# Setting the biaxial strain in the (110) plane to obtain a given strain normal to the plane for Ba2ZrTiO6 (P4/mmm)

We ask at which biaxial strain in the (110) plane the strain normal to the plane of Ba2ZrTiO6 (P4/mmm) reaches −0.923 % within 0.200 %, and answer this with PBE calculations in GPAW. We compute this quantity only at -3, -1.5, +1.5 and +3 %.

A first calculation at −1.5 % gives 0.998 %. The value so far is too high. Since a crystal that is stretched in a plane usually gets thinner across it, the next run uses +1.5 %, which gives −0.898 %. This result lies within the tolerance, and the search ends.